To find a crystal among 11 crystals that contain zinc with a band gap of 1.94 eV (within 0.08 eV), candidates were calculated one after another at the PW91 level using GPAW. The crystal structures used in these calculations had previously been relaxed at the PBE level.

The previously known mean atomic masses of the candidates are collected in the following table.

```
candidate          mean atomic mass (u)
ZnCuPb2O6 (R3)                       64
ZnPbTeSe (R3m)                      120
BaZnPdAs2 (C2/m)                     92
ZnS (zinc blende)                    49
CaZn2BiAs (P3m1)                     91
ZrTiZn2O6 (R3)                       37
MgZn5TeS5 (P3m1)                     53
MgZn2CdTe4 (Pmm2)                    97
Zn7CdS8 (P3m1)                       52
MgZnSe2 (P3m1)                       62
ZnCd3Se3S (Pm)                       84
```

Since earlier results for crystals that contain zinc show that a higher mean atomic mass mostly goes with a smaller band gap, the candidates are chosen with this in mind. Calculated first, ZnCd3Se3S has a band gap of 0.62 eV. Being too low, this led us to a candidate with a lower mean atomic mass, namely Zn7CdS8 (52 u), for which the calculation gives 1.52 eV. On a linear estimate from the two most recent results, the target corresponds to a mean atomic mass near 37 u. The closest remaining candidate is ZrTiZn2O6, at 37 u. Its result is 3.28 eV. On a linear estimate, the target should be met at a mean atomic mass near 48 u. ZnS, with a mean atomic mass of 49 u, is the nearest of the remaining crystals and gives 1.99 eV. The target of 1.94 eV is met by ZnS, with 1.99 eV, after four runs.